We look for the pressure at which TaSbCl8 (Cmmm) has a lattice parameter a of 7.188 Å, within 0.008 Å, and run PBE+D3(BJ) calculations in VASP to find it. A run is possible at 0, 0.5, 1, 1.5 and 2 GPa, and at no setting in between or beyond.

At 1.5 GPa, the first calculation yields 7.147 Å.

So far the result is too low. Because pressure usually shortens the lattice parameters, the next run uses 1 GPa and obtains 7.185 Å. With this result inside the tolerance, the search is complete.